**Which share of In replaced by Al gives InAs (zinc blende) the wanted band gap**

The aim is to find the share of In replaced by Al at which InAs (zinc blende) has a band gap of 1.40 eV, to within 0.09 eV. Calculations use TASK in GPAW 26.7.0. The crystal structures had been relaxed with r2SCAN before these calculations. Calculations can be done at 0, 25, 50, 75 and 100 % only, which sets the resolution of the answer.

We start at 0 % and obtain 0.62 eV. Run one was made at the edge of the available settings. Its value was too low, which leaves settings on one side only. Setting 50 % comes next and gives 1.95 eV. A linear estimate from the last two runs puts the target near 29 %. We run at 25 %, the closest available setting, and obtain 1.35 eV. With this, the target is met and the search is complete.